The question was what share of S replaced by Se brings the volume per atom of SnS2 (Fd-3m) to 23.61 Å³, give or take 0.20 Å³. I searched for the answer with PBEsol in the unnamed code. Runs are possible only at 0, 12.5, 50, 87.5 and 100 %.

I began with 87.5 %, which gave 26.02 Å³. That is too high, and from one run I couldn't tell which way to go, so I tried 12.5 % next. It gave 23.56 Å³.

This is close enough to 23.61 Å³, and the search ended with that run. From an interpolation between the runs, I'd put the point of exactly 23.61 Å³ at roughly 14.0 %.